The search covers 11 crystals that contain lithium. Target: a shear modulus of 39.1 GPa, tolerance 3.0 GPa. Each candidate is calculated separately with PET-OMat-S in UPET.

Mean nearest-neighbour distance for each candidate, from earlier calculations:

```
candidate           mean nearest-neighbour distance (Å)
LiAlTe2 (I-42d)                                  2.6824
CaLi2 (P6_3/mmc)                                 3.2517
Li3Sc (Cu3Au type)                               3.1101
Li2CoCuO4 (I-4m2)                                1.9482
Li3TiAl2O6 (C2/m)                                1.9839
Li3Mg3Ag2 (Amm2)                                 2.8956
Li6Sb2Se3S3 (P1)                                 2.5025
LiFe3Co3Ge4 (R3m)                                2.4213
Li2AlPt (F-43m)                                  2.6174
LiInCo4Se8 (F-43m)                               2.4303
LiPdPt6 (P4/mmm)                                 2.7361
```

Among crystals that contain lithium, mean nearest-neighbour distance and shear modulus mostly move in opposite directions in earlier results: a larger mean nearest-neighbour distance goes with a lower shear modulus. The search uses this. Li3Sc is calculated first. Its shear modulus is 7.0 GPa. The last value is too low. Moving to a smaller mean nearest-neighbour distance, the next candidate is LiAlTe2, with 2.6824 Å. It gives 13.4 GPa. The result is below the target, so the next candidate has a smaller mean nearest-neighbour distance: LiFe3Co3Ge4, at 2.4213 Å. It gives 69.5 GPa. A straight line through the last two results places the target at a mean nearest-neighbour distance of about 2.5628 Å. Of the remaining candidates, Li2AlPt is nearest, at 2.6174 Å, and gives 37.1 GPa. Li2AlPt gives 37.1 GPa, which meets the target. Search complete.